# Tuning the volume per atom of HfSiC2 (R3m) through the pressure

The question is at which pressure the volume per atom of HfSiC2 (R3m) reaches 13.13 Å³, within 0.03 Å³. It is answered by PBE calculations in Quantum ESPRESSO. Runs may be carried out at 0, 3, 6 and 9 GPa, and at no other settings.

A starting run at 0 GPa yields 13.37 Å³. Because pressure lowers the volume per atom, a value that is too high indicates on which side the next setting should lie. The setting 3 GPa was taken and yielded 13.13 Å³. The target of 13.13 Å³ is reached within the tolerance. No further settings were tried.